Exercise: at which biaxial strain in the (0001) plane does the band gap of MgCd2O3 (P-3m1) reach 0.546 eV, within 0.005 eV? We answer this with calculations using revPBE in FLEUR MaX-R8.1. The structures used here come from an earlier relaxation with PBE. Only the following settings can be computed: -2, -1, 0, +1 and +2 %.

The first setting is 0 %. The value there is 0.628 eV.

The value is above the target. We do not yet know the direction. A second run at -2 % gives 0.645 eV.

This is further from the target than before. So we go the other way, to +1 %. There we get 0.591 eV.

The value moved toward the target but did not reach it. So we continue to +2 %. It gives 0.546 eV.

The result lies within the tolerance. We are done after four runs.